## Solution: tuning the elastic constant C11 of Cu2O (Pn-3m) through the pressure

Problem: at which pressure does the elastic constant C11 of Cu2O (Pn-3m) reach 201 GPa, within 3 GPa? I answer this with PBEsol calculations in VASP. Runs are only possible at 0, 4, 8 and 16 GPa.

My first calculation is at 0 GPa, and the result is 140 GPa.

I began with the setting at the end of the range. The value there is too low, so the remaining candidates all lie on one side, and I continue with 4 GPa, which gives 156 GPa.

The straight line through the last two runs crosses the target at about 15.2 GPa. I therefore calculate at 16 GPa, the nearest setting, which yields 202 GPa.

The result lies within the tolerance, and I end the search.